The target is a mean nearest-neighbour distance of 2.201 Å for Be (hcp), with a tolerance of 0.001 Å. We vary the biaxial strain in the (0001) plane and calculate each setting with PBEsol in VASP. Keep in mind that calculations can be run only at -0.8, 0, +0.8 and +1.6 %, so the answer has to be one of these settings.

At 0 %, the first calculation gives 2.207 Å.

The result so far is too high, and stretching a crystal usually moves its atoms apart. On that basis the search continues with -0.8 %, which returns 2.201 Å. Since this is within the tolerance, we stop here.